The task: find the strain along [010] under uniaxial stress at which LiCoF4 (P2_1/c) has a volume per atom of 11.13 Å³, to within 0.01 Å³. Each run is a PBE calculation in VASP. Keep in mind that runs can be done at -2, -1, 0, +1 and +2 % and nowhere in between.

At -2 %, the first result is 11.09 Å³.

The current value is too low. Since stretching a crystal usually gives it more volume, we choose -1 %, and the result is 11.13 Å³. That is close enough to 11.13 Å³, so we stop.